Calculations with SevenNet-l3i5 in SevenNet are made for one candidate after another, to find which of 12 films with (10-10) faces has a surface energy of 1.855 J/m² within 0.100 J/m². Earlier calculations give the mean nearest-neighbour distance of each candidate, listed below.

| candidate | crystal structure | film | mean nearest-neighbour distance (Å) |
|---|---|---|---|
| AuPdSn2(10-10) | P-3m1 | 7.3 Å | 2.7378 |
| HfN(10-10) | NiAs type | 10.8 Å | 2.2252 |
| CoNiAs2(10-10) | P-3m1 | 9.4 Å | 2.3538 |
| CdTe(10-10) | wurtzite | 16.2 Å | 2.8328 |
| Lu(10-10) | hcp | 18.2 Å | 3.4037 |
| NbFe2(10-10) | P6_3/mmc | 4.1 Å | 2.3910 |
| Ti3CN2(10-10) | P-3m1 | 7.8 Å | 1.9816 |
| HfTi2N3(10-10) | P-3m1 | 5.3 Å | 1.9804 |
| CoCu(10-10) | P-3m1 | 6.4 Å | 2.4319 |
| ScHf5(10-10) | P-62m | 14.3 Å | 3.1200 |
| ZnCoTe2(10-10) | P-3m1 | 14.5 Å | 2.6093 |
| Hf2TaC3(10-10) | P-3m1 | 11.1 Å | 2.1816 |

Earlier results for films with (10-10) faces show that those with a larger mean nearest-neighbour distance mostly have a lower surface energy. This guides the choice of candidates. The calculation for Lu(10-10), the first candidate, gives a surface energy of 0.715 J/m². As the value is below the target, CdTe(10-10) is tried next, having a smaller mean nearest-neighbour distance (2.8328 Å). It yields 0.169 J/m². Contrary to expectation, the result for CdTe(10-10) moved away from the target. This shows that the mean nearest-neighbour distance alone is not decisive. The search proceeds. As the value is below the target, Hf2TaC3(10-10) is tried next, having a smaller mean nearest-neighbour distance (2.1816 Å). It yields 3.400 J/m². Drawing a straight line through the two latest results gives a mean nearest-neighbour distance of about 2.4930 Å. CoCu(10-10), with 2.4319 Å, is closest among those left and yields 1.920 J/m². This crystal is the one sought, and the search ends here.